### Finding a crystal with a chosen band gap among crystals of space group Cc

Our goal is a crystal with a band gap of 3.51 eV, within 0.20 eV, chosen from 13 crystals of space group Cc. The calculations use G0W0@PBE in VASP 6.6.1, and we run them for one candidate at a time. The atomic positions and cell shapes come from an earlier relaxation with PBEsol. We already know the mean atomic mass of every candidate. It is shown in the table below.

<table>
<tr><th>candidate</th><th>mean atomic mass (u)</th></tr>
<tr><td>Ga3As2P</td><td>65.00</td></tr>
<tr><td>SiGeN2O</td><td>28.95</td></tr>
<tr><td>AlGa2N3</td><td>34.74</td></tr>
<tr><td>Al2S3</td><td>30.03</td></tr>
<tr><td>Al3AsP2</td><td>36.30</td></tr>
<tr><td>TiGeN2O</td><td>32.90</td></tr>
<tr><td>Al2GaP3</td><td>36.10</td></tr>
<tr><td>TiSiN2O</td><td>23.99</td></tr>
<tr><td>SiO2</td><td>20.03</td></tr>
<tr><td>YAlGaN3</td><td>37.94</td></tr>
<tr><td>Be3Te2S</td><td>52.38</td></tr>
<tr><td>Al2Te3</td><td>87.35</td></tr>
<tr><td>AlGaSe3</td><td>66.72</td></tr>
</table>

Earlier calculations on crystals of space group Cc show a trend that guides our choice: crystals of this kind with a higher mean atomic mass mostly have a smaller band gap.

Our first choice is Al2S3, and the calculation gives 4.37 eV.

To bring the value down, a crystal with a higher mean atomic mass is needed. YAlGaN3, with a mean atomic mass of 37.94 u, gives 3.53 eV.

That is within the tolerance, which means we have found the crystal we wanted.